## Which of the crystals of space group P-43m that contain arsenic has the wanted elastic constant C44?

Using GPAW with PBE, candidates from 9 crystals of space group P-43m that contain arsenic are calculated one by one until the elastic constant C44 matches 25.76 GPa within 1.00 GPa.

For each candidate, the mean nearest-neighbour distance was obtained in earlier calculations. The values are collected here.

```
candidate	mean nearest-neighbour distance (Å)
In4SbAs3	2.7079
Ge3As4	2.5087
In4AsP3	2.5918
Al4As3P	2.4365
Ga3BAs4	2.2884
Sn3As4	2.6825
Ga4As3P	2.4515
In4Sb3As	2.7693
In4As3P	2.6254
```

The choice is guided by earlier results for crystals of space group P-43m that contain arsenic, where a lower elastic constant C44 is mostly found together with a larger mean nearest-neighbour distance.

As a first candidate, Ge3As4 gives 33.42 GPa. The result is too high, so the search moves to a larger mean nearest-neighbour distance. For In4AsP3, with 2.5918 Å, the value is 39.41 GPa. For In4AsP3, the value moved the wrong way. The mean nearest-neighbour distance alone does not decide the outcome, so we keep going. Since the result is too high, we pick a crystal with a larger mean nearest-neighbour distance, namely In4Sb3As (2.7693 Å), and get 25.64 GPa. That is close enough to 25.76 GPa: In4Sb3As gives 25.64 GPa, and three runs were needed.